# Finding the pressure at which InNi2Sb (P2_1) reaches a chosen mean nearest-neighbour distance

This part asks at which pressure the mean nearest-neighbour distance of InNi2Sb (P2_1) comes to 2.542 Å, with a tolerance of 0.002 Å. To answer this, calculations were run with MACE-MPA-0 in MACE 0.3.16. Only a fixed set of settings is available for the runs, namely 0, 3, 6, 9 and 12 GPa.

The value at 0 GPa, the first setting tried, is 2.591 Å. At this stage the value is too high. Since pressure usually brings the atoms closer together, the search moved to 6 GPa, and the calculation there gave 2.571 Å. Following a straight line through the last two points, the target should be reached at about 14.7 GPa. At 12 GPa, the closest setting available, the result is 2.543 Å. Since this lies within the tolerance, no further runs are needed.

The table below lists all the runs described above, in the order in which they were made.

| pressure (GPa) | mean nearest-neighbour distance (Å) |
|---|---|
| 0 | 2.591 |
| 6 | 2.571 |
| 12 | 2.543 |